Out of 17 crystals of space group P4/nmm that contain sulfur we seek one whose maximum zone-centre phonon frequency without LO shift is 192.54 cm⁻¹ to within 10.00 cm⁻¹, computing the maximum zone-centre phonon frequency without LO shift for one candidate at a time with PBEsol in VASP 6.6.1. The following values of volume per atom come from earlier calculations on the candidates.

<table>
<tr><th>candidate</th><th>volume per atom (Å³)</th></tr>
<tr><td>ZrSO</td><td>13.4</td></tr>
<tr><td>MoSO</td><td>13.7</td></tr>
<tr><td>BaAgSF</td><td>20.1</td></tr>
<tr><td>HfSiS</td><td>16.2</td></tr>
<tr><td>PtSO</td><td>12.4</td></tr>
<tr><td>BaCuSF</td><td>18.2</td></tr>
<tr><td>SrAgSF</td><td>18.2</td></tr>
<tr><td>RbNaS</td><td>27.2</td></tr>
<tr><td>RbKS</td><td>32.6</td></tr>
<tr><td>NaCuS</td><td>16.3</td></tr>
<tr><td>NaLiS</td><td>17.2</td></tr>
<tr><td>BaAuSF</td><td>20.0</td></tr>
<tr><td>PbSnS2</td><td>24.6</td></tr>
<tr><td>CsNaS</td><td>29.3</td></tr>
<tr><td>LaCuSO</td><td>16.2</td></tr>
<tr><td>ZrSiS</td><td>16.6</td></tr>
<tr><td>HfGeS</td><td>16.9</td></tr>
</table>

In earlier results for crystals of space group P4/nmm that contain sulfur, those with a larger volume per atom mostly had a lower maximum zone-centre phonon frequency without LO shift. This trend is used to decide which candidate to try next.

ZrSO is calculated first, and its maximum zone-centre phonon frequency without LO shift is 568.08 cm⁻¹. The value is too high, so the search turns to a larger volume per atom: CsNaS, at 29.3 Å³, gives 214.57 cm⁻¹. The straight line through the two latest results reaches the target at a volume per atom near 30.3 Å³, so RbKS, at 32.6 Å³ the nearest remaining choice, is calculated next. It gives 198.45 cm⁻¹. This crystal is the one that was looked for, so the search ends here.